# Maximum zone-centre phonon frequency without LO shift across crystals of four elements and the search for a target value

Among 12 crystals of four elements, I looked for one with a maximum zone-centre phonon frequency without LO shift of 692 cm⁻¹ to within 20 cm⁻¹. The calculations were done with SevenNet-0 in SevenNet, one candidate at a time. We already know the mean atomic mass of all the candidates. They are listed here:

| candidate | structure | mean atomic mass (u) |
|---|---|---|
| AlGaIn2Sb4 | P3m1 | 102 |
| VFeCoNi | Pmmm | 56 |
| Hf3Co4Ni2Si6 | F222 | 70 |
| HfNbIr2O8 | C2/m | 65 |
| ZrTiMoN3 | P3m1 | 46 |
| In3SbAsP | P3m1 | 95 |
| Ga6Sb2AsP3 | Pm | 69 |
| SrSc2SnO6 | R32 | 39 |
| ZrTaCN | R-3m | 75 |
| ZnCrFeHg | P4mm | 93 |
| AlGaInSb3 | P3m1 | 96 |
| Rb2SrSnBr6 | P2_1/c | 86 |

Among crystals of four elements, a higher mean atomic mass has mostly gone with a lower maximum zone-centre phonon frequency without LO shift in earlier results. That helped decide which candidate to try.

1. The first candidate was ZrTiMoN3, with a maximum zone-centre phonon frequency without LO shift of 512 cm⁻¹.
2. Since the result is below the target, I moved to a lower mean atomic mass and took SrSc2SnO6 (39 u), which gave 689 cm⁻¹.

Since that is close enough to 692 cm⁻¹, this crystal is the one the search was meant to find, and the search ends after two runs.